Question: at which share of Ir replaced by Fe does the mean nearest-neighbour distance of Ni4Ir5 (I4/mmm) reach 2.4597 Å, within 0.0040 Å? Calculations with PBEsol in VASP 6.6.1 answer it. Only the settings 0, 40, 60, 80 and 100 % are available for runs.

At 0 % the first run gives 2.5926 Å. The value from the first run, taken at an end of the range, is too high. This leaves the settings on one side only, and 60 % comes next, giving 2.4743 Å.

The change was in the right direction but too small, so the next run is further on, at 80 %. It gives 2.4606 Å. This lies within the tolerance of the target, so no further run is needed. Total: three runs.